To find the biaxial strain in the (11-20) plane that gives MnB2 (P6/mmm) a volume per atom of 7.275 Å³ (within 0.020 Å³), I ran VASP with PBE at several settings. The calculations can only be done at -3.6, -2.4, -1.2 and 0 %, so those are the values to pick from.

I started at -3.6 %. That gave 7.134 Å³. We are too low at this point. It is known that stretching a crystal usually gives it more volume. That points to -1.2 %, which gives 7.404 Å³. A straight line through the two latest results hits the target near -2.3 %. The nearest setting is -2.4 %, and there the result was 7.268 Å³. This lies within the tolerance of the target. The search took three runs.

For reference, this is the full list of runs in the order they were done.

| strain (%) | volume per atom (Å³) |
|---|---|
| -3.6 | 7.134 |
| -1.2 | 7.404 |
| -2.4 | 7.268 |